The task is to find the biaxial strain in the (001) plane at which NiS (rock salt) has a strain normal to the plane of 0.300 %, within 0.050 %. I use r2SCAN calculations in VASP for it. Keep in mind that the setup allows -1, -0.5, +0.5 and +1 % and nothing else.

At −1 %, the first run comes out at 0.548 %.

At this point the result is too high, and a crystal that is stretched in a plane usually gets thinner across it. That points to −0.5 %, and the run there gives 0.270 %.

This meets the target 0.300 % within the tolerance, so no further runs are needed.

By interpolation between the runs, the value would be exactly 0.300 % at about −0.554 %.